### Search among films that contain indium for a given ionisation energy

The question is which of 12 films that contain indium has an ionisation energy of 5.5 eV, within 0.1 eV. The ionisation energy is calculated for one candidate at a time with r2SCAN in the unnamed code.

For each candidate, band gap is already known from earlier calculations and is listed here:

```
candidate             crystal structure                   film  band gap (eV)
Ga2In2Te5S(010)                      Cm                  4.2 Å           1.61
Sc4InN5(110)                     I4/mmm                  4.5 Å           1.46
InTlS2(100)                      I4/mcm                 15.5 Å           1.39
GaInO3(100)                        C2/m                  6.4 Å           2.59
Ga2In2AsPN2(11-20)                    –  7 Å, P at the surface           0.21
InBPN(11-20)                       P3m1                  6.8 Å           0.80
Al2GaIn2P5(11-20)                   R3m                  6.0 Å           0.90
GaInAg2Se4(100)                     I-4                 15.0 Å           0.67
ScInO3(10-11)                       R-3                 13.2 Å           2.84
Al3In3Sb2AsP3(10-10)               P31m                 12.6 Å           0.97
ScInN2(110)                      P4/mmm                  4.5 Å           0.28
Al2InN3(11-20)                     P3m1                  6.5 Å           1.59
```

Among films that contain indium, band gap and ionisation energy mostly rise together according to earlier results. This trend was used to pick the next candidate.

The first candidate is ScInO3(10-11), for which an ionisation energy of 6.3 eV is obtained. As the result is above the target, GaInO3(100) was chosen next for its smaller band gap (2.59 eV). This gives 7.0 eV. The rule of thumb fails for GaInO3(100), whose result is further from the target. This shows that band gap is not the whole story, and the search continues. To bring the result down, Sc4InN5(110) was tried, having a smaller band gap of 1.46 eV. It gives 3.8 eV. To bring the result up, Ga2In2Te5S(010) was tried, having a larger band gap of 1.61 eV. It gives 5.8 eV. This is too high, so a crystal with a smaller band gap is taken next: Al2InN3(11-20), with a band gap of 1.59 eV. It gives 5.4 eV. This is therefore the crystal that was being looked for, with the target of 5.5 eV met within tolerance.